This search uses PET-OMat-S in UPET to find the biaxial strain in the (010) plane at which Al5CoCu (Cm) reaches an in-plane stress of 1.43 GPa within 0.10 GPa. Keep in mind that the search is limited to the settings -1, -0.5, +0.5 and +1 %, because runs can only be carried out at these.

To start, we try −1 %, which gives −1.46 GPa. The result so far is too low. Since more stretching needs more tensile stress, the next setting should lie on the side that corrects this, so we ran +0.5 %, which gave 0.68 GPa. Drawing a straight line through the last two results, we expect the target near +1.03 %. We take the closest setting we can, +1 %, and get 1.37 GPa. That is close enough to the target of 1.43 GPa, and no further runs were needed. In total the search took three runs.

The table below lists every run described above, in the order in which it was made.

```
strain (%)  in-plane stress (GPa)
−1                          −1.46
0.5                          0.68
1                            1.37
```